The question here is which of 11 crystals of space group Cm that contain arsenic has a formation energy of -0.29 eV/atom, within 0.02 eV/atom. The formation energy is calculated with PET-MAD-S 1.6 in UPET, one candidate at a time. The following table gives the known mean atomic mass for every candidate.

```
candidate      mean atomic mass (u)
Al4InSb2As3                      69
Mg6Sb3As                         59
TaNb3Bi2As2                     128
Al2AsN                           36
GaIn2As2P                        80
AlIn2AsP2                        66
In6AsN5                          69
Sb4As2PNF2                       72
Nb6AsP5                          66
AlGaIn4Sb3As3                    96
Ga6SbAs3N2                       66
```

In earlier results for crystals of space group Cm that contain arsenic, the mean atomic mass and the formation energy mostly rise together, those with a higher mean atomic mass having a higher formation energy. We follow this trend in choosing. Starting with AlIn2AsP2, we obtain -0.47 eV/atom. The value lies below the target, so the next candidate should have a higher mean atomic mass. We choose GaIn2As2P (80 u) and obtain -0.40 eV/atom. A straight line through the last two results puts the target at a mean atomic mass of about 102 u. Of the remaining candidates, AlGaIn4Sb3As3 comes nearest with 96 u, and it gives -0.29 eV/atom. The result agrees with -0.29 eV/atom within the tolerance, so this is the crystal that was sought.